At which biaxial strain in its plane does the electron affinity of GeSnBi4Te8 (single layer) come to 4.50 eV, within a tolerance of 0.02 eV? To answer this, a series of PBEsol calculations was run in GPAW. Calculations are available only at 0, +1.2, +2.4 and +3.6 %, so the answer can be given only in terms of these settings.

A first calculation at +2.4 % gives a value of 4.66 eV. This is too high, and a single run does not show in which direction the setting should move, so a second run is made at 0 %, giving 4.33 eV. A straight line through the last two runs reaches the target at about +1.2 %. The nearest available setting is +1.2 %, which gives 4.50 eV. With this value inside the tolerance, the search is complete, having taken three runs in total.